We look for the share of Al replaced by Pd that brings the density of Al8Co (I4/mmm) to 11.660 g/cm³, with a tolerance of 0.400 g/cm³. The calculations use r2SCAN+rVV10 as implemented in the unnamed code. Runs are only possible at the following settings: 0, 37.5, 50, 75 and 100 %.

A first calculation at 75 % yields 9.801 g/cm³. The result lies below the target. To learn which way to go, we add a run at 100 %, which gives 11.636 g/cm³. This meets the tolerance, and the search ends here, having taken two runs in total.